Our goal is a maximum atomic spin moment of 2.979 μB, within 0.080 μB, and the candidates are 9 films that contain manganese. Each is calculated separately with LDA using SIESTA 5.4.2. The structures used here were not relaxed with the same method but had been relaxed beforehand with PBE.

Each candidate's density of states near the Fermi level is available from earlier calculations, and the table that follows sets these values side by side.

```
candidate      crystal structure                     film  DOS within 0.2 eV of the Fermi level (states/eV per atom)
NbMn(010)                      –  11 Å, Mn at the surface                                                      1.156
CaMn5S6(100)                C2/m                   16.6 Å                                                      0.533
MnAlNi(11-20)           P6_3/mmc                    6.2 Å                                                      1.000
Mn3P2Te(100)                   –   8 Å, Te at the surface                                                      0.785
MnP(001)                    Pnma                    8.8 Å                                                      0.743
MnAlAu2(110)             Heusler                    6.8 Å                                                      0.499
MnCoSi(100)                 Pnma                    5.7 Å                                                      0.694
Mn3Sn(0001)             P6_3/mmc                    8.6 Å                                                      1.257
MnS2(001)                   Pa-3                   11.0 Å                                                      0.796
```

Among films that contain manganese, a higher density of states near the Fermi level has mostly gone together with a smaller maximum atomic spin moment in earlier results, and the search uses this to decide which candidate to try. Taking NbMn(010) first, we obtain 1.679 μB. Because the last value is too low, the next candidate should have a lower density of states near the Fermi level. Mn3P2Te(100), at 0.785 states/eV per atom, is chosen and yields 2.901 μB. This crystal is therefore the one the search was looking for.